The task: find the pressure at which AlNi (CsCl type) has a mean nearest-neighbour distance of 2.4283 Å, to within 0.0020 Å. Each run is a PBEsol calculation in the unnamed code. The choice is limited to 0, 3, 6, 9 and 12 GPa, the only settings at which runs can be made.

At 9 GPa, the first result is 2.4404 Å.

The value is too high. Since pressure usually brings the atoms closer together, the next setting to try is 12 GPa, which gives 2.4292 Å. The result is within the tolerance, so no more runs are needed. The search took two runs.